Finding the thickness of a film with (110) faces that gives RbAu (CsCl type) a target ionisation energy

The aim of this search is to find the thickness of a film with (110) faces at which the ionisation energy of RbAu (CsCl type) reaches 3.435 eV, within 0.005 eV. Each run is an RPBE calculation in Quantum ESPRESSO. The crystal structures used here were relaxed beforehand with PBE. No run can be made at settings other than 8.9, 11.9, 14.8 and 17.8 Å.

The search starts at 17.8 Å, where the result is 3.372 eV.

Because the first run was made at an extreme setting and came out too low, every remaining choice lies on one side of it. The workflow therefore moves to 14.8 Å, and this run returns 3.433 eV.

That is close enough to the target of 3.435 eV, and the search stops after two runs.